We want to find, among 12 crystals of four elements, one with a transverse speed of sound of 0.88 km/s, give or take 0.10 km/s. Candidates are calculated one after another with MACE-MPA-0 in MACE.

The table below lists the mean nearest-neighbour distance for each candidate, taken from earlier calculations.

| candidate | mean nearest-neighbour distance (Å) |
|---|---|
| TiVMoN3 (P3m1) | 2.1011 |
| Mg2TiSnO6 (R3) | 1.9932 |
| Y2NbBiO7 (Imma) | 2.1367 |
| AlB5As2P4 (Cm) | 2.0165 |
| HfPtSn2Se8 (C2/m) | 2.6131 |
| MgGePN (P3m1) | 2.0351 |
| GeSnPb5C5 (Cm) | 2.3022 |
| SrSc2B2O7 (R32) | 1.6102 |
| KLaSn2O6 (Pmm2) | 2.2079 |
| ZrTiMoN3 (I4mm) | 2.1119 |
| Mg2In2HgBi (Pm) | 3.1027 |
| HfCrCN (P4/mmm) | 2.1664 |

The choice is guided by earlier results for crystals of four elements, in which candidates with a larger mean nearest-neighbour distance mostly have a lower transverse speed of sound. The first candidate is MgGePN, and its transverse speed of sound comes out as 3.48 km/s. Since the value is too high, a crystal with a larger mean nearest-neighbour distance comes next. That is Mg2In2HgBi, at 3.1027 Å, and it yields 0.87 km/s. That matches the target of 0.88 km/s, and the search stops after two runs.